# Searching among crystals of space group Cmc2_1 for a chosen band gap

To find a crystal among 9 crystals of space group Cmc2_1 whose band gap is 2.31 eV, within 0.20 eV, we run PBE calculations in CP2K for one candidate at a time. The crystal structures had been relaxed beforehand with PBEsol.

For each candidate, the mean atomic mass is known in advance, as listed here.

```
candidate  mean atomic mass (u)
YAl2N3                    30.82
NiPt3Si4                  94.53
ScAl2N3                   23.49
HfSiO4                    45.10
MnTe                      91.27
Ag2GeS3                   64.09
Si2As2O                   44.40
Ta2NbN5                   65.61
Li2SiO3                   14.99
```

For crystals of space group Cmc2_1, a higher mean atomic mass mostly goes with a smaller band gap, as earlier results show. We use this to choose among the candidates. Starting with ScAl2N3, we obtain 2.94 eV. This is too high, so we turn to a crystal with a higher mean atomic mass: YAl2N3, with 30.82 u. It gives 2.32 eV. This crystal is the one we were looking for, found after two runs.